I searched for the biaxial strain in the (001) plane that gave TiH2 (fluorite) a density of states near the Fermi level of 0.487 states/eV per atom within 0.010 states/eV per atom, calculating each setting with PBEsol in the unnamed code. The calculations could only be run at -4.5, -3, -1.5 and 0 %.

I started at 0 %, which gave 0.562 states/eV per atom.

The result from the first run, made at an end setting, was too high. Because no setting existed past that end, the search could only continue in one direction, and -3 % gave 0.376 states/eV per atom.

The last two runs, joined by a straight line, pointed to about -1.2 %. The closest setting I could use was -1.5 %, and it gave 0.490 states/eV per atom.

That matched the target of 0.487 states/eV per atom within the tolerance, so I stopped.